This search covered 8 crystals of space group F-43m and sought a Fermi velocity of 10.303 ×10⁵ m/s, within 0.400 ×10⁵ m/s. Each candidate was calculated individually with MS2 using VASP. The volume per atom of each candidate, known from earlier calculations, is listed below.

```
candidate,volume per atom (Å³)
Li2GaAu,14.474
NaNdMgHg,26.689
AlCuAgRh,13.929
AlCuAgPt,14.377
LiNdMgHg,24.142
RbNdMgHg,34.320
AlNiCuAg,12.990
KNdMgHg,31.976
```

Among crystals of space group F-43m, a larger volume per atom had mostly gone with a lower Fermi velocity in earlier results, and this was used to select the next candidate.

The first candidate was KNdMgHg, with a calculated Fermi velocity of 1.689 ×10⁵ m/s. The value lay below the target, and the search moved to a smaller volume per atom. The candidate AlCuAgPt, with a volume per atom of 14.377 Å³, gave 10.896 ×10⁵ m/s. The last two results, joined by a straight line, pointed to a volume per atom of about 15.511 Å³. Among those left, Li2GaAu was closest at 14.474 Å³, and it gave 10.576 ×10⁵ m/s. The search among crystals ended here, as this candidate matched the target within the tolerance.